The task: find the biaxial strain in the (001) plane at which Hf2Ni3Si4 (Cmce) has a volume per atom of 13.770 Å³, give or take 0.030 Å³. Each trial is an r2SCAN calculation run in VASP 6.6.1. Keep in mind that results can be obtained for 0, +1, +2 and +3 % only, so those are the settings we can check.

Our first try is at 0 %, and it comes out at 13.233 Å³. The current value is too low, and stretching a crystal usually gives it more volume. Both together point to +2 % as the next setting. Running it gives 13.587 Å³.

Using a linear estimate through the last two points gives about +3.0 %. The nearest setting is +3 %, and there the value is 13.767 Å³. This is within the tolerance, so the search ends here.